For ZnCrFeHg (P4mm), I look for the pressure at which the lattice parameter c comes to 6.0633 Å, within 0.0090 Å, using SevenNet-0 in SevenNet 0.13.0. I can run the calculations at 0, 2, 4, 6 and 8 GPa and at no other settings.

I start at 0 GPa and get 6.1883 Å. So far the value comes out too high. I choose 2 GPa next because pressure usually shortens the lattice parameters, and it gives 6.1361 Å. The linear estimate from the last two runs puts the target at about 4.8 GPa. At 4 GPa, the closest setting I can use, the value is 6.0855 Å. That is the right direction, but not yet far enough. At 6 GPa, further on, I get 6.0391 Å. Although 6.0633 Å falls between the results for the neighbouring settings 4 GPa and 6 GPa, neither of them comes within the tolerance, so the search ends without a match. Of the two, 4 GPa comes closest with 6.0855 Å, and interpolating linearly between them puts the target near 5.0 GPa.